Using PBEsol in VASP, we look for the thickness of a film with (0001) faces that brings the minimum direct gap of Na3Sb (P6_3/mmc) to 0.546 eV, within 0.004 eV. Keep in mind that the settings are fixed in advance. Only 4.7, 9.5, 14.2 and 18.9 Å can be used.

A first calculation at 4.7 Å yields 0.602 eV. The first run was made at an extreme setting, and the result was above the target. This leaves settings on one side only. We therefore try 9.5 Å next and obtain 0.600 eV. Since the last step fell short of the target, we go on to 14.2 Å. The result is 0.545 eV. This meets the tolerance, and the search finishes.